# Selecting from films with (110) faces that contain selenium by electron affinity

The task: find, among 8 films with (110) faces that contain selenium, a crystal whose electron affinity equals 5.325 eV to within 0.040 eV. LAK calculations in VASP 6.6.1 handle one candidate at a time. We take the crystal structures from an earlier relaxation with PBE. We start from the band gap of the candidates, which earlier calculations provide and the following table shows.

| candidate | crystal structure | film | band gap (eV) |
|---|---|---|---|
| Cd3Se2S(110) | Cmc2_1 | 4.2 Å | 2.6 |
| GeSe2(110) | I-42d | 15.0 Å | 1.9 |
| CdSe(110) | zinc blende | 11.0 Å | 1.8 |
| InAgSe2(110) | I-42d | 6.6 Å | 1.8 |
| Y2Si2SeO6(110) | – | 11 Å, Se at the surface | 4.4 |
| HgSe(110) | zinc blende | 20.0 Å | 0.2 |
| MgSe(110) | rock salt | 11.7 Å | 1.9 |
| PbSe(110) | rock salt | 13.1 Å | 1.4 |

Among films with (110) faces that contain selenium, a larger band gap mostly goes with a smaller electron affinity, according to earlier results. This guides our choice of candidates.

First we compute GeSe2(110) and find an electron affinity of 4.587 eV.

Too low, so we turn to a smaller band gap and pick PbSe(110) (1.4 eV). The result is 3.506 eV.

The rule of thumb fails for PbSe(110): its result moves away from the target. The band gap is not all that counts, and the search continues. Since the value is too low, we choose HgSe(110), with a smaller band gap of 0.2 eV, and obtain 5.308 eV.

This meets the target 5.325 eV, so this crystal is the one we look for. The search ends after three runs.